### Zn6Te3SeS2 (P31m): finding the right biaxial strain in the (0001) plane for a target density

At which biaxial strain in the (0001) plane does the density of Zn6Te3SeS2 (P31m) come to 5.19 g/cm³, give or take 0.01 g/cm³? We answer this with Stillinger-Weber runs in LAMMPS 22 Jul 2025. The available settings are limited to -1.6, -0.8, 0, +0.8 and +1.6 %, and the answer must be sought among these.

At 0 % the first run comes out at 5.14 g/cm³. -0.8 % is the next setting to try, since the current value is too low and stretching a crystal usually lowers its density. It comes out at 5.19 g/cm³. That matches 5.19 g/cm³ within the tolerance. Search finished.